**Which thickness of a film with (010) faces gives CoNiSi2 (Pmc2_1) the wanted work function**

The goal is the thickness of a film with (010) faces at which CoNiSi2 (Pmc2_1) has a work function of 4.269 eV, to within 0.005 eV. Runs use PBEsol in the unnamed plane-wave code. Runs are restricted to 5.7, 11.5, 17.2 and 23 Å, and no other settings can be requested.

The search begins at 5.7 Å, with a result of 4.398 eV. 17.2 Å is tried next and gives 4.256 eV. It was the only direction left, because the first run used an extreme setting and its value was too high. The runs at 5.7 Å and 17.2 Å lie on either side of the target. A run at 11.5 Å in between gives 4.269 eV. This is within the tolerance, so the search ends.